Finding the pressure that gives SiO2 (P3_121) the wanted electronic permittivity

We want to know at what pressure the electronic permittivity of SiO2 (P3_121) comes to 2.524, give or take 0.020. To find out, we run LDA in VASP. Calculations are limited to this set: 0, 3, 6, 9 and 12 GPa.

The first setting is 12 GPa, which gives 2.833.

The first run used the setting at one end of the range, and its result was already too high. That leaves only the settings on one side, so the next run uses 9 GPa, which gives 2.774.

We moved in the right direction but are not there yet. The next run, further on at 6 GPa, gives 2.709.

The linear estimate from the last two runs is about -2.5 GPa. At 0 GPa, the nearest available setting, we get 2.530.

This is within the tolerance of the target, so the search stops here.